We want to find the share of N replaced by C at which the lattice parameter c of Ti3NbN4 (Cmmm) reaches 3.0071 Å, within 0.0009 Å. We answer this with calculations using PBEsol in VASP 6.6.1. Only the following settings are possible for the runs: 0, 6.25, 12.5 and 25 %.

At 25 %, the first run gives 3.0142 Å. The search started at one end of the range, and the result was too high. That leaves only the settings on one side. I chose 12.5 % for the next run. The result was 3.0100 Å. From the last two runs, a straight line puts the target near 3.9 %. We use 6.25 %, which is nearest. This gives 3.0056 Å. 6.25 % and 12.5 % are neighbouring settings. Their results enclose the target of 3.0071 Å. Still, both miss the tolerance. The nearer result is for 6.25 %, at 3.0056 Å. A straight line between them meets the target at about 8.4 %.

All the runs described above are listed here in order.

```
share replaced (%)   c (Å)
25                  3.0142
12.5                3.0100
6.25                3.0056
```